Our goal is to find, among 16 crystals that contain iridium, a crystal with a basal-plane phonon-limited resistivity at 300 K of 24.46 μΩ cm, to within 0.90 μΩ cm. The basal-plane phonon-limited resistivity at 300 K is calculated with PBEsol in the unnamed code, one candidate at a time.

Earlier calculations give us the Drude plasma energy of every candidate, as listed here:

```
candidate  structure  Drude plasma energy (eV)
Al3NiIrRu       P4mm                       4.6
In2Ir         I4/mcm                       6.3
Hf2Al3Ir        R-3m                       3.9
SrIrGe3         I4mm                       4.1
In2Ir         P4/mmm                       5.2
CuAgRhIr        P3m1                       5.8
NbPtIrRu        P4mm                       5.4
Ta2CuIr       I4/mmm                       5.7
YIr2Si2       I4/mmm                       4.4
AlCuAgIr        P3m1                       6.2
AlIr2W        P4/mmm                       5.8
IrRu3          P-6m2                       8.0
PtIr3          P-6m2                       7.6
Cu2AgIr         P3m1                       6.8
TaAlCoIr        P4mm                       5.4
IrRu          P4/mmm                      10.0
```

Earlier results for crystals that contain iridium show that those with a higher Drude plasma energy mostly have a lower basal-plane phonon-limited resistivity at 300 K, and we use this to guide the choice.

The first candidate is TaAlCoIr, which gives 18.58 μΩ cm. With the value below the target, SrIrGe3 is tried next for its lower Drude plasma energy of 4.1 eV. The result is 29.34 μΩ cm. The linear estimate from the last two results is a Drude plasma energy of about 4.7 eV. We take Al3NiIrRu (4.6 eV), the closest one left, and get 7.86 μΩ cm. From the last two results, a straight line says we need a Drude plasma energy of roughly 4.2 eV. Among the remaining crystals, YIr2Si2 is nearest with 4.4 eV. Its result is 24.99 μΩ cm. That matches the target of 24.46 μΩ cm, and we can stop after four runs.